For SnS2 (P6_3mc), the question was at which biaxial strain in the (0001) plane its band gap would equal 0.660 eV, to within 0.020 eV. Runs with LDA in SIESTA 5.4.2 were made to answer it. Only the settings -1, 0, +1 and +2 % were available for the runs.

The first value obtained, at 0 %, was 0.608 eV. Too low a value had been obtained, and with only one run the direction was unclear. At +2 %, the second run gave 0.417 eV. A linear estimate from the last two runs put the target at about -0.5 %, so the next run was made at the nearest available setting, -1 %. It gave 0.704 eV. No setting met the tolerance. The neighbouring settings -1 % and 0 % bracketed the target of 0.660 eV, and the nearer result came from -1 %, at 0.704 eV. Linear interpolation between them placed the target at about -0.5 %.

The table below collects every run from this section, in the order in which they were performed.

```
strain (%),band gap (eV)
0,0.608
2,0.417
-1,0.704
```